The aim is to find the biaxial strain in the (0001) plane that brings the density of SiO2 (P3_221) to 2.760 g/cm³, to within 0.010 g/cm³. Calculations use PET-OMAD-S+D3(BJ) in UPET. The available settings are -2, -1, 0, +1 and +2 %, and runs are limited to these.

Starting at 0 %, the calculation yields 2.693 g/cm³. It is known that stretching a crystal usually lowers its density. As the current value is too low, the search moves to −2 % and obtains 2.790 g/cm³. The linear estimate from the last two runs is about −1.4 %. At −1 %, the nearest setting available, the result is 2.742 g/cm³. No setting reaches the target. −2 % and −1 % are neighbours, and 2.760 g/cm³ lies between their results, yet neither falls within the tolerance. The closest is −1 %, with 2.742 g/cm³, and a straight line between the two results meets the target at about −1.4 %.

All runs, in the sequence in which they were carried out, are collected here.

| strain (%) | density (g/cm³) |
|---|---|
| 0 | 2.693 |
| −2 | 2.790 |
| −1 | 2.742 |